We look for the strain along [11-20] under uniaxial stress at which Ge (P6_3/mmc) has a uniaxial stress of -0.958 GPa. A result within 0.100 GPa of this counts as a match. All runs use PET-MAD-S 1.6 in UPET. We cannot choose any setting we like here. The only ones we can run are -1, -0.5, +0.5 and +1 %.

To start, we run the calculation at -0.5 %. It gives -0.489 GPa. Let us use what we know from physics. The current value is too high, and more stretching needs more tensile stress. That points us toward -1 %, and the calculation gives -1.022 GPa. This is within the tolerance, so we stop. In total the search needed two runs.